**Finding the biaxial strain in the (010) plane that gives YScTa2O8 (P2) a chosen mean nearest-neighbour distance**

We want to find the biaxial strain in the (010) plane at which the mean nearest-neighbour distance of YScTa2O8 (P2) comes to 1.976 Å, to within 0.001 Å, and use PBEsol calculations in GPAW 26.7.0 for this purpose. The calculations can only be run at the following settings: -0.75, 0, +0.75 and +1.5 %.

At 0 %, the starting point, the result is 1.965 Å. As stretching a crystal usually moves its atoms apart, and the present value is too low, the search moves towards +0.75 %. With this setting we obtain 1.970 Å. A linear estimate based on the last two runs places the target at roughly +1.65 %. At +1.5 %, the closest setting we can use, the result is 1.976 Å. The result therefore meets the target of 1.976 Å within the tolerance, and we end the search.